## Selection of films with (11-20) faces that contain silicon by surface energy

Which of 12 films with (11-20) faces that contain silicon has a surface energy of 1.601 J/m², within 0.040 J/m²? The surface energy is calculated for one candidate at a time with PBE in VASP.

Below is the mean nearest-neighbour distance for every candidate. These values were calculated earlier.

```
candidate          crystal structure   film  mean nearest-neighbour distance (Å)
Mg4SiGe(11-20)                  R-3m  4.5 Å                               2.6969
SiC3(11-20)                      R3m  4.3 Å                               1.5598
Ni2Ru2SiGe(11-20)               P3m1  8.2 Å                               2.4348
TiSiC2(11-20)                   P3m1  6.4 Å                               1.8842
Pt2Si3(11-20)               P6_3/mmc  7.9 Å                               2.3998
CoIrSi4(11-20)                  R-3m  7.8 Å                               2.3179
Pd2Ir2SiGe(11-20)               P3m1  8.2 Å                               2.4453
CoNi2Si6(11-20)                P-3m1  7.6 Å                               2.3206
WSiC2(11-20)                     R3m  4.7 Å                               1.8759
Co2NiSi6(11-20)                P-3m1  5.7 Å                               2.3027
Si3C(11-20)                      R3m  5.1 Å                               1.9860
SiPbC2(11-20)                 P6_3mc  8.5 Å                               1.9514
```

The choice is guided by earlier results for films with (11-20) faces that contain silicon. In these, a larger mean nearest-neighbour distance mostly comes with a lower surface energy. First candidate: TiSiC2(11-20), with a surface energy of 1.927 J/m². Too high. Co2NiSi6(11-20) is chosen next for its larger mean nearest-neighbour distance of 2.3027 Å. The result is 1.614 J/m². The search ends with this crystal, after two runs. Its result is within the tolerance.